### Search over pressure for a given density of CsF (rock salt)

The aim is to find the pressure at which the density of CsF (rock salt) reaches 5.28 g/cm³, within 0.02 g/cm³. This is determined from PET-OMAD-S calculations in UPET 0.3.1. No runs can be made at settings other than 0, 1, 2 and 3 GPa.

Starting at 2 GPa, the result is 5.13 g/cm³. The value so far is too low. Since pressure raises the density, the next setting is 3 GPa, which gives 5.28 g/cm³. This is within the tolerance, and the search ends here.